We look for a band gap of 3.8 eV, within 0.1 eV, among 9 films with (010) faces that contain oxygen. Each candidate gets its own r2SCAN calculation in the unnamed plane-wave code.

The mean nearest-neighbour distance of every candidate has been calculated before. These values appear in the table.

```
candidate,crystal structure,film,mean nearest-neighbour distance (Å)
ZrO2(010),Pca2_1,5.1 Å,2.01
Ba3IrO6(010),C2/m,6.0 Å,2.12
Na2LiRh3O6(010),C2/m,14.1 Å,2.08
TiO2(010),Pbca,9.3 Å,1.85
ZrGeO4(010),Cmmm,10.0 Å,1.94
Nb2Cu3O8(010),P-1,4.8 Å,1.86
PbO2(010),Pbcn,5.9 Å,2.10
Ba3IrSO5(010),–,"12 Å, S at the surface",2.16
SiGeO4(010),P2_1/c,8.7 Å,1.76
```

We rely on a trend seen in films with (010) faces that contain oxygen. There, the band gap is mostly smaller when the mean nearest-neighbour distance is larger. The trend applies only to films with (010) faces that contain oxygen.

The search begins with Ba3IrO6(010). The result is 0.8 eV. Below target. We move to a smaller mean nearest-neighbour distance and calculate TiO2(010), at 1.85 Å. This gives 3.0 eV. Too low. Next comes SiGeO4(010), whose mean nearest-neighbour distance is smaller at 1.76 Å. Its result is 3.8 eV. This is within the tolerance. The search is complete.